# A crystal with the wanted effective hole mass among crystals that contain yttrium

Using Quantum ESPRESSO 7.5 with PBEsol, I went through 8 crystals that contain yttrium one at a time to find one with an effective hole mass of 1.458 mₑ, within 0.050 mₑ. The crystal structures were relaxed with PBE beforehand. Here is the band gap for each candidate, taken from earlier calculations.

| candidate | band gap (eV) |
|---|---|
| La2YNbO7 (Ama2) | 2.974 |
| YAlN2 (R-3m) | 0.626 |
| LaY2NbO7 (Cmcm) | 2.987 |
| YGaBN3 (P3m1) | 1.310 |
| YSc3InN5 (R3m) | 0.468 |
| YAl2InN4 (P3m1) | 1.350 |
| YTl2AuCl6 (Fm-3m) | 1.974 |
| YAlO3 (cubic perovskite) | 2.786 |

Among crystals that contain yttrium, a larger band gap has mostly gone with a larger effective hole mass in earlier results, so the search uses that as a guide.

I started with LaY2NbO7, which gives an effective hole mass of 1.916 mₑ. The result is above the target, so the next candidate should have a smaller band gap. YAlO3 has 2.786 eV and comes out at 0.741 mₑ. A straight line through the last two results puts the target at a band gap of about 2.909 eV. Among the remaining candidates, La2YNbO7 comes nearest, at 2.974 eV. It gives 1.727 mₑ. Nothing found after three runs. The goal was 1.458 mₑ, and the results point to a band gap somewhere between 2.786 eV and 2.974 eV. No candidate left to try sits in that range. The nearest value came from La2YNbO7, with 1.727 mₑ.